Which of 8 crystals that contain aluminium has a band gap of 5.486 eV, within 0.100 eV? I calculate the band gap with G0W0@PBEsol in VASP 6.6.1, one candidate at a time. All structures come from an earlier relaxation with PBEsol. As a guide, here is the known mean atomic mass of each candidate.

| candidate | structure | mean atomic mass (u) |
|---|---|---|
| Al2Os | I4/mmm | 81 |
| Al2AsP | Pm | 40 |
| VAlO4 | P-42_1m | 24 |
| Al4GaAs5 | I-4 | 55 |
| AlBPN | P3m1 | 21 |
| Y2ScAlO6 | P-6m2 | 35 |
| AlN | rock salt | 20 |
| ScAl2B3N6 | P31m | 18 |

Within crystals that contain aluminium, the earlier data show that a higher mean atomic mass usually means a smaller band gap. This guides which crystal I look at next.

First I calculate Al2Os, which gives 0.929 eV. To bring the value up, I go to a crystal with a lower mean atomic mass: Y2ScAlO6 (35 u). It gives 5.540 eV. This candidate is the one I wanted, found after two runs.